At which biaxial strain in the (11-20) plane does the minimum direct gap of NbGaC2 (P6_3mc) reach 0.516 eV, within 0.010 eV? This is answered here by calculations with PBEsol in ABINIT 10.8.3. The data set covers the settings -1.5, 0, +1.5 and +3 % and no others.

Run one is made at 0 %. It gives 0.621 eV. This is too high, and with only one run it is not yet clear which way to go. A second run is therefore made at -1.5 %, giving 0.517 eV. This is close enough to 0.516 eV to stop, after two runs in total.